At which pressure does the minimum direct gap of Si (P6_3/mmc) come to 1.647 eV, within 0.010 eV? This is answered by G0W0@PBE calculations carried out in VASP 6.6.1. Structures relaxed beforehand with PBEsol were used. Calculations can be carried out only at 0, 2, 4 and 8 GPa.

At 8 GPa, a value of 1.852 eV is obtained.

A result above the target was obtained at the very first setting, which lay at one end of the range. Only one direction was therefore left open, and 4 GPa was run next, giving 1.760 eV.

From a straight line through the last two results, the target is expected at about -0.9 GPa. The run at 0 GPa, the nearest possible, gives 1.645 eV.

The target of 1.647 eV is thus met within the tolerance, and the search is concluded after three runs.